The question is which of 12 crystals of space group P4/mmm has a maximum zone-centre phonon frequency without LO shift of 518.10 cm⁻¹, within 20.00 cm⁻¹. The maximum zone-centre phonon frequency without LO shift is calculated for one candidate at a time with PET-MAD-S 1.6 in UPET 0.3.1. Earlier calculations give the bulk modulus of each candidate, as listed below.

| candidate | bulk modulus (GPa) |
|---|---|
| CuIr2W | 242 |
| YScN2 | 162 |
| Pt5PbSb | 151 |
| TiAl2Cu | 118 |
| NaCuBr2 | 36 |
| InAu2Pd | 117 |
| Hf2TaNbC4 | 244 |
| BaSrCl4 | 35 |
| TiNbCN | 253 |
| NaSnBr2F | 28 |
| CsMg4AsN2 | 42 |
| SnPbB12 | 159 |

Guiding the choice is a trend seen in earlier results for crystals of space group P4/mmm, where a higher bulk modulus mostly goes with a higher maximum zone-centre phonon frequency without LO shift.

A first calculation, for Hf2TaNbC4, yields a maximum zone-centre phonon frequency without LO shift of 646.48 cm⁻¹.

The value lies above the target, so the search turns to a lower bulk modulus and takes YScN2, at 162 GPa. This gives 514.18 cm⁻¹.

Its value matches the target of 518.10 cm⁻¹ within the tolerance, so the search ends here.